I looked among 16 crystals of two elements for a density of 7.707 g/cm³, within 0.300 g/cm³. The density was calculated for one candidate after another, with PBE+D4 in the unnamed code. The mean atomic mass of each candidate is already known and is listed below.

<table>
<tr><th>candidate</th><th>structure</th><th>mean atomic mass (u)</th></tr>
<tr><td>WS2</td><td>P6_3/mmc</td><td>82.7</td></tr>
<tr><td>TlCl</td><td>CsCl type</td><td>119.9</td></tr>
<tr><td>PtGe2</td><td>Pnnm</td><td>113.4</td></tr>
<tr><td>TaS</td><td>WC type</td><td>106.5</td></tr>
<tr><td>CaSe</td><td>rock salt</td><td>59.5</td></tr>
<tr><td>AlNi</td><td>CsCl type</td><td>42.8</td></tr>
<tr><td>VN</td><td>rock salt</td><td>32.5</td></tr>
<tr><td>ScRu3</td><td>Cu3Au type</td><td>87.0</td></tr>
<tr><td>TiPt3</td><td>Cu3Au type</td><td>158.3</td></tr>
<tr><td>EuS</td><td>rock salt</td><td>92.0</td></tr>
<tr><td>CdTe</td><td>zinc blende</td><td>120.0</td></tr>
<tr><td>HgS</td><td>rock salt</td><td>116.3</td></tr>
<tr><td>AlP</td><td>zinc blende</td><td>29.0</td></tr>
<tr><td>SnS2</td><td>CdI2 type</td><td>60.9</td></tr>
<tr><td>ZrB2</td><td>P6/mmm</td><td>37.6</td></tr>
<tr><td>InP</td><td>zinc blende</td><td>72.9</td></tr>
</table>

Among crystals of two elements, earlier results show that those with a higher mean atomic mass mostly have a higher density. I used this to guide the choice.

My first calculation was for ScRu3. The result is 9.773 g/cm³.

That is too high, so I turned next to a crystal with a lower mean atomic mass: SnS2, whose mean atomic mass is 60.9 u. It gives 4.488 g/cm³.

A straight line through the last two results puts the target at a mean atomic mass of about 76.8 u. Of the remaining candidates, InP comes closest (72.9 u), and it gives 4.736 g/cm³.

That is too low, so I turned next to a crystal with a higher mean atomic mass: WS2, whose mean atomic mass is 82.7 u. It gives 7.829 g/cm³.

This crystal is the one I was looking for.